The question was at which biaxial strain in the (001) plane the mean nearest-neighbour distance of SrNbO3 (cubic perovskite) reaches 2.14 Å, within 0.01 Å. We answered it with PBEsol calculations in SIESTA. Only the settings -2.25, -1.5, -0.75 and 0 % were available for the runs.

The first run, at 0 %, gave 2.18 Å. Because stretching a crystal usually moves its atoms apart and the last result was too high, the next setting followed directly: −0.75 %. Its run gave 2.17 Å.

The last step went the right way but not far enough, so the next run was at −1.5 %, further on. It gave 2.16 Å. The step had been in the right direction but too small. A run further on, at −2.25 %, gave 2.14 Å. The value was within the tolerance, so we stopped after four runs.